Searching crystals of space group P3m1 for a target effective hole mass

9 crystals of space group P3m1 are candidates. Target effective hole mass: 0.48 mₑ, within 0.02 mₑ. Each is calculated in turn with AM05 in Quantum ESPRESSO. Structures were relaxed beforehand with PBEsol. Each candidate already has a calculated band gap, listed below.

```
candidate  band gap (eV)
Mg4TeS3             1.45
NaLi5Bi2            0.48
LaY3O6              4.05
NaLi5As2            0.78
ZnBeCdSe3           1.11
Sc2InN3             1.71
Ga2InN3             0.47
CaZnCdSe3           0.96
Zn4TeS3             0.31
```

Earlier results for crystals of space group P3m1 show that those with a larger band gap mostly have a larger effective hole mass. This guides the choice.

NaLi5As2 first: 0.44 mₑ. The result is too low, so CaZnCdSe3 follows, its band gap larger at 0.96 eV. Result 0.50 mₑ. That meets the target. The search ends with this crystal after two runs.